# Locating a prescribed minimum direct gap within a set of crystals that contain indium

We seek a crystal with a minimum direct gap of 1.07 eV, within 0.07 eV, among 8 crystals that contain indium. Each candidate is calculated in turn with PBEsol, using GPAW 26.7.0. The following table gives the known mean atomic mass of each candidate.

```
candidate           mean atomic mass (u)
Cs2InAgF6 (Fm-3m)                     60
Al3InCd2O8 (Cm)                       39
Al4InSb5 (Cm)                         83
InB2SbN2 (Cm)                         48
Al2GaIn2Sb5 (Imm2)                    96
AlGa2InO6 (Cm)                        38
YV2InO8 (I-4)                         36
AlInP2 (Pmn2_1)                       51
```

Earlier results for crystals that contain indium show that the mean atomic mass and the minimum direct gap mostly move in opposite directions. This trend guides the choice of candidates.

AlGa2InO6 is calculated first. The result is 2.29 eV.

The result is above the target. Moving to a higher mean atomic mass leads to Al4InSb5, whose mean atomic mass is 83 u. The calculation gives 1.07 eV.

This crystal is therefore the one sought, and the search ends.